# Setting the density of states near the Fermi level of Co2AsP (Pmc2_1) by variation of biaxial strain in the (001) plane

Target for this series: a density of states near the Fermi level of 0.505 states/eV per atom for Co2AsP (Pmc2_1), within 0.005 states/eV per atom, by adjusting the biaxial strain in the (001) plane. Calculations are done with PBE in VASP 6.6.1. All calculations start from geometries relaxed with PBEsol. Calculations could be carried out only at the following settings: -3.6, -2.4, -1.2 and 0 %.

The first run, at 0 %, gave 0.556 states/eV per atom. Because the first run was made at the extreme setting and its result was too high, the search can proceed in one direction only. The run at -1.2 % followed and gave 0.507 states/eV per atom. The target is thus met within the tolerance, and the search concludes.